We seek the share of Ga replaced by Si for which the calculated lattice parameter a of Ga4In2Se3S3 (Cm) equals 19.4408 Å within 0.0300 Å. All runs use r2SCAN+D3(BJ) in VASP. Runs can be carried out at 0, 8.33, 12.5 and 25 %, and at no other setting.

The search starts at 0 %. The result there is 19.5478 Å. An extreme setting was used first, and the value it produced is above the target. Because no setting lies further out, the search proceeds inward to 8.33 %, which gives 19.5132 Å. A straight line through the last two runs reaches the target at about 25.8 %. The nearest available setting is 25 %, which gives 18.9357 Å. With the target enclosed by the runs at 8.33 % and 25 %, we run at 12.5 %, which lies between them, and obtain 19.4408 Å. Since this value is within the tolerance, no further run is needed. In total, the search took four runs.